# Finding the strain along [11-20] under uniaxial stress that gives Mg3Zn3SeS5 (P3m1) a chosen band gap

We want to find the strain along [11-20] under uniaxial stress at which Mg3Zn3SeS5 (P3m1) has a band gap of 2.403 eV, give or take 0.005 eV. To do so, we run calculations with r2SCAN in VASP 6.6.1. It helps to keep in mind that the calculations cover just -2.25, -1.5, -0.75 and 0 %, and nothing beyond these settings.

At -2.25 %, the starting point, the result is 2.308 eV. The first run already used a setting at one end of the available range, and its result came out too low. That leaves only settings on one side to try, so the next run uses -1.5 %. It gives 2.342 eV. A linear estimate from the last two runs puts the target near -0.15 %. The nearest setting we can use is 0 %, and it yields 2.404 eV. That result lies within the tolerance, and the search ends here, after three runs.

The following table gathers the runs from the account above, from first to last.

```
strain (%)  band gap (eV)
-2.25               2.308
-1.5                2.342
0                   2.404
```